### Finding the pressure that gives MgTiO3 (P4mm) a chosen lattice parameter c

The question now is at which pressure the lattice parameter c of MgTiO3 (P4mm) reaches 4.139 Å, to within 0.020 Å. I answer it with LDA calculations in ABINIT 10.8.3. Keep in mind that the only settings I am able to compute are 0, 5, 10 and 15 GPa.

At 15 GPa I obtain 3.966 Å. So far the result is too low, and I know that pressure usually shortens the lattice parameters. That points me to 10 GPa. It gives 4.032 Å. From a straight line through the two latest points I estimate about 1.9 GPa. So I run at 0 GPa, the nearest setting available, and find 4.368 Å. The linear estimate from the last two runs is about 6.8 GPa. The nearest setting I can use is 5 GPa, and there I obtain 4.151 Å. This is near enough to 4.139 Å, and the search is finished.